# Which pressure gives the target mean nearest-neighbour distance for HgTe (zinc blende)

Using VASP with SCAN, I looked for the pressure at which the mean nearest-neighbour distance of HgTe (zinc blende) came to 2.74 Å, allowing a deviation of 0.01 Å. The calculations could only be run at 0, 2, 4, 6 and 8 GPa.

At 0 GPa, the first result was 2.81 Å.
With the result too high, I used the fact that pressure usually brings the atoms closer together to pick the side of the next step. 2 GPa gave 2.77 Å.
From a linear estimate based on the last two runs, the target lay at about 3.5 GPa. I used 4 GPa, the nearest setting available, and got 2.74 Å.
The result was within the tolerance, which ended the search after three runs.